For Zn2SeS (R3m), the aim is a lattice parameter a of 3.8546 Å, within 0.0030 Å, and the quantity to be varied is the pressure. The calculations were carried out at the PBEsol level in VASP 6.6.1. Calculations are, however, available only at 0, 1, 2 and 3 GPa, so the answer must be drawn from these settings alone.

Starting at 1 GPa, one obtains 3.8695 Å. It is known that pressure usually shortens the lattice parameters. As the result obtained so far is too high, the search moves accordingly to 3 GPa, where the value is 3.8371 Å.

On a linear estimate, the target should be met at approximately 1.9 GPa. The closest setting on offer is 2 GPa, and there the result is 3.8529 Å. This agrees with the target of 3.8546 Å to within the tolerance, and the search ends after three runs.